## A search among sheets that contain zirconium for a chosen band gap

Using r2SCAN+D3(BJ)-ATM in the unnamed code, I calculated the band gap for one candidate at a time, to find which of 9 sheets that contain zirconium reaches 1.41 eV within 0.06 eV.

Earlier calculations provide the mean nearest-neighbour distance for all of the candidates, which I list here.

| candidate | form | mean nearest-neighbour distance (Å) |
|---|---|---|
| ZrHf2Se6 | 4 layers | 2.6721 |
| ZrS3 | 2 layers | 2.3366 |
| ZrTiTe4 | single layer | 2.8101 |
| Zr4IN4Cl3 | single layer | 2.3283 |
| ZrTiS6 | single layer | 2.2909 |
| ZrHfSn2S8 | single layer | 2.5389 |
| Zr8IBrN8Cl6 | single layer | 2.3188 |
| ZrHfS4 | 3 layers | 2.5458 |
| Zr4BrN4Cl3 | single layer | 2.3105 |

Among sheets that contain zirconium, a larger mean nearest-neighbour distance has mostly gone together with a smaller band gap in earlier results, and this guided the search. The first candidate was Zr8IBrN8Cl6, for which the band gap came out as 2.26 eV. The result being too high, the next candidate was ZrHfSn2S8, which has a larger mean nearest-neighbour distance (2.5389 Å). It gave 1.67 eV. Joining the last two results by a straight line suggests a mean nearest-neighbour distance of about 2.6359 Å. I took ZrHf2Se6 (2.6721 Å), the nearest of those left, and obtained 0.80 eV. From a linear estimate through the last two results, a mean nearest-neighbour distance of about 2.5787 Å would be needed. The nearest candidate left was ZrHfS4, at 2.5458 Å, giving 1.45 eV. That result identifies the crystal I was looking for, and no further candidates were examined.